## The pressure needed for a target mean nearest-neighbour distance in VB2 (P6/mmm)

The question for this entry: at which pressure does the mean nearest-neighbour distance of VB2 (P6/mmm) reach 1.9163 Å, within 0.0010 Å? We answer it with PBE calculations in SIESTA. Only 0, 5, 10 and 15 GPa are available as settings for a run.

At 0 GPa the result is 1.9258 Å. Our last value was too high, and since pressure usually brings the atoms closer together, we know where to look next. The run at 5 GPa gives 1.9156 Å.

This is close enough to the target of 1.9163 Å, and the search stops after two runs. The setting that would give exactly 1.9163 Å lies, by interpolation, near 4.66 GPa.